Which of 10 crystals of space group P-6m2 that contain selenium has a maximum zone-centre phonon frequency without LO shift of 335 cm⁻¹, within 6 cm⁻¹? We calculate the maximum zone-centre phonon frequency without LO shift of one candidate at a time with PBE+D3(BJ) in GPAW.

From earlier calculations, the mean nearest-neighbour distance of each candidate is known. The values are as follows.

| candidate | mean nearest-neighbour distance (Å) |
|---|---|
| ReMoSe4 | 2.525 |
| InSe | 2.655 |
| LiGaSe2 | 2.449 |
| WSeS | 2.472 |
| MoSeS | 2.463 |
| TaMoSe4 | 2.560 |
| WMoSe4 | 2.530 |
| GaAgTeSe | 2.534 |
| ReSeS | 2.466 |
| GaTlTeSe | 2.650 |

Among crystals of space group P-6m2 that contain selenium, a larger mean nearest-neighbour distance mostly goes with a lower maximum zone-centre phonon frequency without LO shift, according to earlier results. The search uses this to pick its next candidate.

LiGaSe2 goes first, with a maximum zone-centre phonon frequency without LO shift of 360 cm⁻¹.

To bring the value down, we try WSeS, with a mean nearest-neighbour distance of 2.472 Å, which is larger. It returns 426 cm⁻¹.

WSeS goes the wrong way, which shows that the mean nearest-neighbour distance alone does not decide the outcome. We carry on. Since the value lies above the target, we choose TaMoSe4 for its larger mean nearest-neighbour distance, 2.560 Å. Its result is 336 cm⁻¹.

This crystal fits the target, and the search finishes after three runs.